### Screening of crystals of space group R-3m for a chosen Fermi velocity

Target: a Fermi velocity of 12.529 ×10⁵ m/s, within 0.200 ×10⁵ m/s. Candidates: 12 crystals of space group R-3m. Each is calculated in turn with PW91 in FLEUR. Each crystal structure was first relaxed with PBE. The present values were calculated afterwards.

The candidates and their known mean atomic masses are as follows.

| candidate | mean atomic mass (u) |
|---|---|
| GaInTe2 | 110 |
| TiWN2 | 65 |
| HfNb | 136 |
| ZrTiN2 | 42 |
| ZnCoO2 | 39 |
| TiTaC2 | 63 |
| Hg2SeS | 128 |
| SnPb | 163 |
| FeNi | 57 |
| HgPSe2 | 97 |
| LiTiS2 | 30 |
| Co3Cu | 60 |

The choice of candidates relies on earlier results for crystals of space group R-3m. There, the Fermi velocity mostly rises with the mean atomic mass. Those with a higher mean atomic mass mostly have a higher Fermi velocity.

1. The first candidate is GaInTe2. Its Fermi velocity comes out as 8.465 ×10⁵ m/s.
2. The last result is too low. A crystal with a higher mean atomic mass is next. This is SnPb, with a mean atomic mass of 163 u. It gives 12.615 ×10⁵ m/s.

Its value meets the target of 12.529 ×10⁵ m/s within the tolerance. The search stops with this crystal.